## Which of the crystals of three elements has the effective electron mass we want?

In this exercise I search 15 crystals of three elements for an effective electron mass of 0.767 mₑ, within 0.040 mₑ, calculating one candidate at a time with PBE in VASP.

From earlier calculations I already know the band gap of every candidate:

| candidate | structure | band gap (eV) |
|---|---|---|
| HfB2O5 | P2_1/c | 4.45 |
| TaSbO4 | Cmmm | 0.98 |
| AlGa4As5 | R3m | 0.36 |
| YAgS2 | R-3m | 2.04 |
| HfTiSe4 | P2_1/m | 0.33 |
| ZnPb2S3 | P3m1 | 0.96 |
| Cs3KSe6 | Cm | 0.69 |
| HfSi3O8 | C2/m | 3.42 |
| K5Ca2P3 | I4/mmm | 0.50 |
| NaLiTe | P4/nmm | 2.25 |
| Sc3Al2N5 | Immm | 0.55 |
| Ga7AsP6 | R3m | 1.15 |
| KSbSe2 | P2/c | 1.13 |
| Li2ZrO3 | C2/c | 3.92 |
| K2BaS2 | P-3m1 | 2.67 |

Earlier results for crystals of three elements show that those with a larger band gap mostly have a larger effective electron mass. I use this to choose the next candidate.

Starting with K2BaS2, I find 0.333 mₑ. Too low. The next candidate should have a larger band gap, so I pick HfSi3O8 (3.42 eV), which gives 0.764 mₑ. With this result I have found the crystal I was looking for.